Which of the crystals of space group P3m1 reaches the wanted basal-plane phonon-limited resistivity at 300 K

Which of 15 crystals of space group P3m1 reaches a basal-plane phonon-limited resistivity at 300 K of 25.13 μΩ cm, within 1.00 μΩ cm? To answer this, the basal-plane phonon-limited resistivity at 300 K is computed with r2SCAN in the unnamed plane-wave code for one candidate at a time. Earlier calculations already provide the Fermi velocity for every candidate, and these values are collected in the following table.

| candidate | mean Fermi velocity (×10⁵ m/s) |
|---|---|
| InAgAu2 | 10.7 |
| TaVC | 3.0 |
| NbVBC | 5.5 |
| AlWMoC | 3.5 |
| TaVN | 4.7 |
| HfNbSi | 4.7 |
| TiNbN | 3.3 |
| WMoSiGe | 4.3 |
| HfMoCO | 2.3 |
| HfNbN | 4.1 |
| AlNiRh | 4.8 |
| AlCuIr | 6.0 |
| ZrNbN | 4.1 |
| InAg2Au | 11.5 |
| TiTaCN | 4.2 |

Earlier results for crystals of space group P3m1 indicate that a higher Fermi velocity mostly goes with a lower basal-plane phonon-limited resistivity at 300 K, and the workflow uses this to choose among the candidates.

The first candidate is HfNbN, whose basal-plane phonon-limited resistivity at 300 K comes out as 39.93 μΩ cm. Since the result lies above the target, a crystal with a higher Fermi velocity is taken next: AlCuIr, at 6.0 ×10⁵ m/s, which gives 16.45 μΩ cm. A straight line through the last two results puts the target at a Fermi velocity of about 5.3 ×10⁵ m/s. Of the remaining candidates, NbVBC comes closest with 5.5 ×10⁵ m/s, and it gives 14.64 μΩ cm. Here the rule of thumb fails: NbVBC moves the result away from the target, showing that the Fermi velocity alone does not determine it. The workflow continues with another candidate. With the last result too low, TiTaCN is chosen next for its lower Fermi velocity of 4.2 ×10⁵ m/s. Its calculation gives 34.92 μΩ cm. Following a straight line through the previous two results, the target should lie at a Fermi velocity near 4.8 ×10⁵ m/s. Of the crystals not yet calculated, AlNiRh (4.8 ×10⁵ m/s) is closest, giving 7.80 μΩ cm. Drawing a straight line through the two most recent results places the target near a Fermi velocity of 4.4 ×10⁵ m/s. The nearest remaining crystal is WMoSiGe, at 4.3 ×10⁵ m/s, which yields 25.26 μΩ cm. The result matches the target of 25.13 μΩ cm within the tolerance, so the search stops with this crystal.